## Screening crystals of two elements for a target shear modulus

Among 10 crystals of two elements, a crystal with a shear modulus of 73.0 GPa, within 5.0 GPa, was sought. Candidates were calculated one after another with RPBE in VASP 6.6.1.

The table below lists the mean nearest-neighbour distance of the candidates, as obtained in earlier calculations.

| candidate | mean nearest-neighbour distance (Å) |
|---|---|
| RuSb2 (Pnnm) | 2.66 |
| SnC (zinc blende) | 2.22 |
| NbP (I4_1md) | 2.56 |
| YS (rock salt) | 2.79 |
| ScN (rock salt) | 2.28 |
| TiN (rock salt) | 2.14 |
| ZnCu (CsCl type) | 2.60 |
| TiO2 (rutile) | 1.97 |
| LiGa2 (fluorite) | 2.63 |
| AlRu (CsCl type) | 2.61 |

In selecting candidates, I relied on the trend found earlier for crystals of two elements: those with a larger mean nearest-neighbour distance mostly showed a lower shear modulus.

1. Starting with SnC, the shear modulus was found to be 82.6 GPa.
2. As the result lay above the target, ScN was taken next for its larger mean nearest-neighbour distance of 2.28 Å, and it gave 145.8 GPa.
3. Against the rule of thumb, the result for ScN lay further from the target than before. The mean nearest-neighbour distance therefore did not account for everything, and the search proceeded. Since the result was too high, the next candidate was chosen with a larger mean nearest-neighbour distance. This was RuSb2 (2.66 Å), which gave 75.1 GPa.

This crystal met the target within the tolerance, which concluded the search after three runs.